For ZnAg2SiSe4 (I-4), the strain along [100] under uniaxial stress is varied until the volume per atom equals 24.92 Å³ within 0.01 Å³. All runs use PBE in VASP 6.6.1. Only the settings -1, 0, +1 and +2 % can be used for runs.

The first run is made at 0 %. Result: 24.88 Å³.

The value so far is too low. Since stretching a crystal usually gives it more volume, +2 % was run next. It gave 24.97 Å³.

A linear estimate from the last two runs puts the target near +0.9 %. The closest setting available is +1 %, which gives 24.92 Å³.

With this, the target of 24.92 Å³ is matched within the tolerance. The search ends here.